**Searching crystals of four elements for a target formation energy**

Here the question is which of 10 crystals of four elements gives a formation energy of -2.03 eV/atom. A deviation of 0.05 eV/atom is allowed. The formation energy is calculated candidate by candidate, using PBE in VASP.

For each candidate, the mean nearest-neighbour distance has already been calculated. The values are collected below.

| candidate | structure | mean nearest-neighbour distance (Å) |
|---|---|---|
| Sc2Al2GaN5 | C2/m | 2.08 |
| Y2MgAu2Sn | P3m1 | 2.87 |
| Zr2Hf2H7O | Cmm2 | 2.08 |
| Be2CdHgTe4 | P3m1 | 2.56 |
| ZnAlGaO4 | R3m | 1.95 |
| AlGa3Sb2As2 | R3m | 2.55 |
| MnIn2FeO6 | P-6m2 | 2.02 |
| GaAgTeSe | P4/mmm | 2.85 |
| ZrHfCr2N4 | P2/m | 2.15 |
| CoNi2RuSi8 | Cm | 2.34 |

The choice is guided by earlier results. In crystals of four elements, the mean nearest-neighbour distance and the formation energy mostly rise together. A larger mean nearest-neighbour distance points to a higher formation energy.

The first calculation is for CoNi2RuSi8. It gives a formation energy of -0.39 eV/atom.

Too high. The next candidate needs a smaller mean nearest-neighbour distance. That is ZnAlGaO4, at 1.95 Å. Its result is -2.02 eV/atom.

This crystal meets the target of -2.03 eV/atom. The search is complete.